**Which of the crystals of space group P-62m has the wanted volume per atom**

The task is to find which of 10 crystals of space group P-62m has a volume per atom of 17.14 Å³, within 0.40 Å³. The volume per atom is calculated for one candidate at a time with PBE in VASP 6.6.1. We already have the mean atomic mass for all candidates, as listed here.

| candidate | mean atomic mass (u) |
|---|---|
| Si3B4 | 18.2 |
| Si5S | 28.7 |
| CsB3N3 | 29.6 |
| SiSn5 | 103.6 |
| Si4C | 24.9 |
| Si5O | 26.1 |
| TiZn3N3 | 40.9 |
| SiB6 | 13.3 |
| Si3B | 23.8 |
| Si5Se | 36.6 |

The search is guided by a trend seen in earlier results for crystals of space group P-62m. Those with a higher mean atomic mass mostly also have a larger volume per atom. The search begins with TiZn3N3, whose volume per atom is 21.24 Å³. Since the value is too high, we pick Si3B4, whose mean atomic mass is lower at 18.2 u. The calculation gives 13.22 Å³. Drawing a straight line through the last two results, we expect the target near a mean atomic mass of 29.3 u. The closest remaining candidate is CsB3N3 at 29.6 u, which gives 16.96 Å³. This crystal therefore meets the target of 17.14 Å³, and the search is complete after three runs.